## The biaxial strain in the (001) plane at which Sn4Se3S5 (Cm) reaches a target minimum direct gap

The aim is to find the biaxial strain in the (001) plane that gives Sn4Se3S5 (Cm) a minimum direct gap of 0.31 eV, to within 0.01 eV. We run calculations with LDA in CP2K to find it. The structures used here come from an earlier relaxation with PBEsol. Only the following settings are possible for the runs: -3, -2, -1 and 0 %.

The first result, at 0 %, is 0.38 eV. The search started at one end of the range, and the result was too high. That leaves only the settings on one side. I chose −1 % for the next run. The result was 0.37 eV. The last change was in the right direction. It was not enough, so we go on to −3 %. This gives 0.30 eV. That is close enough to the target of 0.31 eV. The search stops here.